Runs with PBEsol in GPAW are used to find the pressure at which Ba2HfO4 (I4/mmm) reaches a lattice parameter a of 4.121 Å. A deviation of up to 0.005 Å is accepted. Calculations are available only at 0, 4, 8 and 12 GPa.

Run 1 is at 12 GPa and gives 4.053 Å.

A result that is too low calls for a change of setting. The change is chosen because pressure usually shortens the lattice parameters. 8 GPa is taken next. It yields 4.084 Å.

A straight line through the last two runs reaches the target at about 3.2 GPa. The nearest available setting is 4 GPa. It gives 4.119 Å.

At 4 GPa the value of 4.119 Å lies close enough to 4.121 Å. The search stops after three runs.